The task: find the biaxial strain in the (110) plane at which Pt2Si (I4/mmm) has a volume per atom of 16.16 Å³, to within 0.03 Å³. We compute with PBE in the unnamed plane-wave code. Runs are possible at 0, +0.8, +1.6 and +2.4 %, and at no other setting.

We start at 0 % and obtain 15.80 Å³. We know that stretching a crystal usually gives it more volume. With the current value too low, this points to +1.6 %, which yields 16.17 Å³. The result meets the target 16.16 Å³ within the tolerance, and we stop here after two runs.